The question is at which biaxial strain in the (001) plane the density of ZrW2 (cubic Laves) reaches 13.911 g/cm³, within 0.020 g/cm³. We answer it with PBE calculations in VASP 6.6.1. Any run has to use one of -3.6, -2.4, -1.2 and 0 %. Settings in between are not available.

The first calculation is at -1.2 %, and it gives 13.736 g/cm³. We are too low at the moment. We know that stretching a crystal usually lowers its density. That points to -3.6 %, which gives 14.060 g/cm³.

A straight line through the last two runs reaches the target at about -2.5 %. The nearest available setting is -2.4 %, and it gives 13.898 g/cm³. That is within the tolerance, so the search stops here.

Here are all of those runs together, in the order we ran them.

| strain (%) | density (g/cm³) |
|---|---|
| -1.2 | 13.736 |
| -3.6 | 14.060 |
| -2.4 | 13.898 |